# Screening crystals of two elements for a given density

Using HISS in the unnamed plane-wave code, the density is calculated for candidates from a set of 10 crystals of two elements, one after another, until one reaches 6.593 g/cm³ within 0.200 g/cm³.

The table lists each candidate together with its mean atomic mass, which is already known.

```json
[
  {"candidate": "CoSi2 (fluorite)", "mean atomic mass (u)": 38.4},
  {"candidate": "AlMo3 (Pm-3n)", "mean atomic mass (u)": 78.7},
  {"candidate": "Ti5Cu3 (P4/mmm)", "mean atomic mass (u)": 53.7},
  {"candidate": "WO3 (P4/ncc)", "mean atomic mass (u)": 58.0},
  {"candidate": "Be2Si (antifluorite)", "mean atomic mass (u)": 15.4},
  {"candidate": "Lu2C (R-3m)", "mean atomic mass (u)": 120.7},
  {"candidate": "ZnS (P3m1)", "mean atomic mass (u)": 48.7},
  {"candidate": "TaNb (R-3m)", "mean atomic mass (u)": 136.9},
  {"candidate": "Cu3Ag (I4/mmm)", "mean atomic mass (u)": 74.6},
  {"candidate": "BiO2 (C2/c)", "mean atomic mass (u)": 80.3}
]
```

In earlier results for crystals of two elements, those with a higher mean atomic mass mostly had a higher density. The search relies on this trend when choosing candidates.

The calculation for CoSi2, the first candidate, gives 5.234 g/cm³. The value falls short of the target. The next choice is Ti5Cu3, which has a higher mean atomic mass of 53.7 u, and the calculation gives 5.957 g/cm³. A straight line through the last two results places the target at a mean atomic mass of about 67.2 u. Of the remaining candidates, Cu3Ag comes nearest, with 74.6 u, and it gives 9.186 g/cm³. Drawing a straight line through the two most recent results points to a mean atomic mass near 57.8 u. Among the crystals left, WO3, at 58.0 u, is nearest, and its result is 7.124 g/cm³. The interval from 53.7 u to 58.0 u is where, according to the results and the guiding rule, the mean atomic mass of the wanted crystal should lie. None of the candidates not yet computed falls inside it, and the search therefore ended without a result. Its closest approach was WO3, at 7.124 g/cm³.